**Searching crystals that contain tantalum for a target formation energy**

Which of 11 crystals that contain tantalum has a formation energy of -1.547 eV/atom, within 0.100 eV/atom? The formation energy is calculated with optB88-vdW in SIESTA for one candidate at a time. The table below lists each candidate together with its mean atomic mass, which is known beforehand.

| candidate | structure | mean atomic mass (u) |
|---|---|---|
| BaNaZrTaO6 | F-43m | 53 |
| BaTaO3 | cubic perovskite | 73 |
| HfTaC2 | P-6m2 | 96 |
| TaNbN2 | Imm2 | 75 |
| CsLaTa2O6 | Fm-3m | 73 |
| Ba2TaOsO6 | P4/mmm | 74 |
| Sr2TiTaO6 | P4/mmm | 50 |
| TaPtSe4 | P-3m1 | 115 |
| Ta2O5 | Pmmn | 63 |
| TaNbN2 | P-6m2 | 75 |
| TaMo | CsCl type | 138 |

For crystals that contain tantalum, earlier results indicate that the mean atomic mass and the formation energy mostly rise together: a higher mean atomic mass tends to accompany a higher formation energy. The choice of candidates follows this.

1. The calculation for Ta2O5, taken first, yields -3.149 eV/atom.
2. This result is too low, so the next candidate has a higher mean atomic mass: HfTaC2, with 96 u. It gives -0.732 eV/atom.
3. To bring the value down, the next candidate is TaNbN2 (P-6m2), with a lower mean atomic mass of 75 u. Its result is -1.553 eV/atom.

The crystal therefore meets the requirement, and no further candidate is examined.